Which biaxial strain in the (11-20) plane gives AlIn3O6 (R3) the minimum direct gap we want?

For AlIn3O6 (R3), which biaxial strain in the (11-20) plane gives a minimum direct gap of 1.814 eV, within 0.007 eV? I find out by running revTPSS calculations in VASP. For the structures themselves I relied on a prior relaxation with r2SCAN. Runs are available at 0, +0.5, +1 and +1.5 % and at no other setting.

I start at +1.5 % and get 1.767 eV. My first run already used a setting at one end of the range, and its value came out too low. That leaves only settings on one side, so I try +1 % next. It gives 1.816 eV. Close enough: the search finishes here, after two runs in total. Exactly 1.814 eV would lie at about +1.020 %, interpolating between the runs.